This section looks for an effective electron mass of 0.75 mₑ, to within 0.03 mₑ, among 15 crystals that contain mercury. The effective electron mass of each candidate is computed separately with GLLB-SC in GPAW 26.7.0. All calculations start from structures relaxed with PBEsol.

Earlier calculations give the minimum direct gap for every candidate, as shown in the following table.

| candidate | minimum direct gap (eV) |
|---|---|
| CdHgSnTe4 (I-4) | 0.503 |
| BaHgF4 (R-3m) | 5.143 |
| MgZnHgS3 (P3m1) | 2.124 |
| Mg3HgF8 (Pmmm) | 5.721 |
| BeHgS2 (P-4m2) | 2.249 |
| ZnCd2HgTe4 (P-4m2) | 0.889 |
| Cd3HgSeS3 (Pm) | 1.310 |
| Mg5HgTe5S (Cm) | 2.614 |
| Zn3HgSe2S2 (Amm2) | 1.726 |
| Zn2BeHgTe4 (C2) | 1.673 |
| BeCd2HgTe4 (Pmm2) | 1.295 |
| Cs2HgS2 (Pbam) | 4.524 |
| Be2HgS3 (P3m1) | 2.239 |
| HgPb5Te5S (Cm) | 1.401 |
| MgHgS2 (P3m1) | 1.865 |

Since earlier results for crystals that contain mercury mostly pair a larger minimum direct gap with a larger effective electron mass, the candidates are chosen accordingly.

We start with MgHgS2, which gives 0.17 mₑ. This is too low, so a crystal with a larger minimum direct gap is next: BaHgF4, with a minimum direct gap of 5.143 eV. It gives 0.77 mₑ. At 0.77 mₑ, the result for BaHgF4 satisfies the target of 0.75 mₑ. In total, two runs were made.